Sought is the share of Pd replaced by Pt that brings the volume per atom of Pd (fcc) to 14.856 Å³, to within 0.020 Å³, as calculated with PBEsol in VASP 6.6.1. At settings other than 0, 25, 50, 75 and 100 %, no runs are possible.

At 25 %, the first run gives 14.611 Å³.

Since the value is too low and a single run gives no direction, a second run follows at 75 %, with 14.863 Å³.

Here the result meets the target of 14.856 Å³ within the tolerance, and the search is finished.

For exactly 14.856 Å³, interpolation between the runs suggests about 73.6 %.